**Finding the strain along [0001] under uniaxial stress that gives CoSn (P6/mmm) a target product of resistivity and mean free path**

This search looks for the strain along [0001] under uniaxial stress at which CoSn (P6/mmm) reaches a product of resistivity and mean free path of 14.711 ×10⁻¹⁶ Ω m², within 0.050 ×10⁻¹⁶ Ω m². I ran the calculations with PBEsol in VASP 6.6.1. Calculations can be carried out at -3, -1.5, 0, +1.5 and +3 % and at no other setting.

The first run, at 0 %, gave 14.511 ×10⁻¹⁶ Ω m². The value is below the target. To find the direction, I tried −1.5 %, which gave 14.238 ×10⁻¹⁶ Ω m². A straight line through the last two runs reaches the target at about +1.1 %. The nearest available setting is +1.5 %, which gave 14.733 ×10⁻¹⁶ Ω m². The result lies within the tolerance of the target, so no further runs are needed.